Which of 13 crystals of three elements has a longitudinal speed of sound of 5.36 km/s, within a tolerance of 0.10 km/s? To answer this, the longitudinal speed of sound of individual candidates is calculated in turn with r2SCAN in the unnamed code. Each candidate is listed below together with its mean atomic mass, which is already known.

| candidate | structure | mean atomic mass (u) |
|---|---|---|
| HgReO3 | cubic perovskite | 87 |
| TaAgPt3 | Cm | 175 |
| FeSbI | Pmn2_1 | 102 |
| AgPdSn2 | P-3m1 | 113 |
| WPbO4 | I4_1/amd | 76 |
| LaAg3B2 | P6/mmm | 81 |
| ZrCuN2 | P3m1 | 46 |
| LiAlO2 | P4_12_12 | 16 |
| Hf3AlN | Cmcm | 115 |
| NbVMo | I4mm | 80 |
| Hg6Se5S | R3 | 136 |
| LaRu3B2 | P6/mmm | 77 |
| HgCdTe2 | P-4m2 | 142 |

Earlier results for crystals of three elements show that those with a higher mean atomic mass mostly have a lower longitudinal speed of sound. This tendency guides the choice of candidates here.

The first candidate is AgPdSn2, with a longitudinal speed of sound of 3.63 km/s. The result is below the target, which points to a crystal with a lower mean atomic mass. For LaRu3B2, with a mean atomic mass of 77 u, the value obtained is 6.15 km/s. The straight line defined by the last two results reaches the target at a mean atomic mass of approximately 88 u. The next calculation is therefore made for HgReO3, whose mean atomic mass of 87 u is closest, and gives 5.33 km/s. This crystal is therefore the one that was sought, and the search ends after three runs.